The aim is to identify, among 11 crystals that contain germanium, one with a mean nearest-neighbour distance of 1.9860 Å within 0.0300 Å. The candidates are calculated one after the other with MACE-MPA-0 in MACE. The following table gives the mean atomic mass of the candidates, which is available before any calculation is made.

<table>
<tr><th>candidate</th><th>structure</th><th>mean atomic mass (u)</th></tr>
<tr><td>SiGeSn2O8</td><td>Imm2</td><td>38.8</td></tr>
<tr><td>ScAuGe</td><td>half-Heusler</td><td>104.9</td></tr>
<tr><td>HgGeN2</td><td>P3m1</td><td>75.3</td></tr>
<tr><td>SiGePbO6</td><td>P2</td><td>44.9</td></tr>
<tr><td>SiGeO4</td><td>Ima2</td><td>27.5</td></tr>
<tr><td>Ti3GeO8</td><td>P2</td><td>28.7</td></tr>
<tr><td>Mn6InGeC2</td><td>P4/mmm</td><td>54.1</td></tr>
<tr><td>Hf2Si2GeSnN8</td><td>Pm</td><td>51.2</td></tr>
<tr><td>Ge2Pb5C3</td><td>P3m1</td><td>121.7</td></tr>
<tr><td>HfGeSnC</td><td>P3m1</td><td>95.5</td></tr>
<tr><td>SrGe2PbO6</td><td>Fm-3m</td><td>53.6</td></tr>
</table>

For crystals that contain germanium, a higher mean atomic mass has mostly been found to go with a larger mean nearest-neighbour distance in earlier results, and the choice of the next candidate is guided accordingly.

The calculation is first performed for HfGeSnC, yielding a mean nearest-neighbour distance of 2.2705 Å. Since the value exceeds the target, a candidate with a lower mean atomic mass is chosen, namely HgGeN2 (75.3 u). The calculation yields 1.9738 Å. This crystal is therefore the one that was sought, and the search ends.